To find the pressure at which Al3AgSn (Cm) has a lattice parameter a of 5.1663 Å, within 0.0100 Å, a series of PBEsol calculations was run in VASP. Only the settings 0, 2.5, 5 and 10 GPa were available for the runs.

A first calculation at 0 GPa returns 5.2442 Å. At this point the result is too high. It is known that pressure usually shortens the lattice parameters. This points the search toward 5 GPa, where the value is 5.1126 Å. A straight line through the last two runs reaches the target at about 3.0 GPa. The nearest available setting is 2.5 GPa, which gives 5.1637 Å. That value is close enough to the target of 5.1663 Å, and no further runs are needed.